We determine, with CHGNet 0.3.0+D3(BJ) calculations in the chgnet package, the pressure that brings the density of Sr2TiSnO6 (P4/mmm) to 5.94 g/cm³ within 0.03 g/cm³. Calculations are available only at 0, 4, 8 and 16 GPa.

The search begins at 0 GPa, with a result of 5.66 g/cm³.

The value so far is too low. Since pressure raises the density, the next setting is 8 GPa, which gives 5.93 g/cm³.

This meets the target of 5.94 g/cm³ within the tolerance, and no further runs are needed.